A crystal with a chosen Debye temperature from among crystals that contain zinc

Which of 10 crystals that contain zinc has a Debye temperature of 252 K, within 5 K? We calculate the Debye temperature one candidate at a time with PET-OMAD-S in UPET 0.3.1. From earlier calculations, the candidates have the following values of mean nearest-neighbour distance.

```
candidate   structure  mean nearest-neighbour distance (Å)
ZnBeTeSe        I-4m2                               2.3609
HfZnCu2       Heusler                               2.6369
Li2ZnCdAs2      P-4m2                               2.6042
ZnHgSe2        Pmn2_1                               2.4878
ZnCuS2          P-4m2                               2.2538
Zn4BeTe5        I-4m2                               2.5770
Ba3ZnCd2        P-3m1                               3.5359
BaZnPdAs2        C2/m                               2.6947
ZnHg3Te4        P-43m                               2.7145
ZnHgS2         P4/mmm                               2.6200
```

Among crystals that contain zinc, a larger mean nearest-neighbour distance has mostly gone with a lower Debye temperature in earlier results. We use this to pick candidates.

We start with Ba3ZnCd2, which gives 157 K.

The result is below the target. Next is ZnHg3Te4, with a smaller mean nearest-neighbour distance of 2.7145 Å, giving 142 K.

For ZnHg3Te4, the value went the wrong way despite its mean nearest-neighbour distance, which shows that other factors matter too. The search goes on. Since the value falls short, we try ZnCuS2, whose mean nearest-neighbour distance is smaller at 2.2538 Å. It gives 255 K.

That matches the target of 252 K, so this is the crystal sought.